For BiO2 (C2/c), the biaxial strain in the (100) plane required for a strain normal to the plane of -1.02 % within 0.20 % is located by successive PBEsol runs in VASP. Calculations are available only at the following settings: -3, -1.5, +1.5 and +3 %.

The search starts at -1.5 %, giving 1.15 %. The current value is too high. Since a crystal that is stretched in a plane usually gets thinner across it, the next run uses +3 % and gives -1.93 %. From a straight line through the last two runs, the target lies at about +1.7 %. The run at +1.5 %, the closest available setting, gives -1.05 %. As this is within tolerance of the target value, no further runs are needed.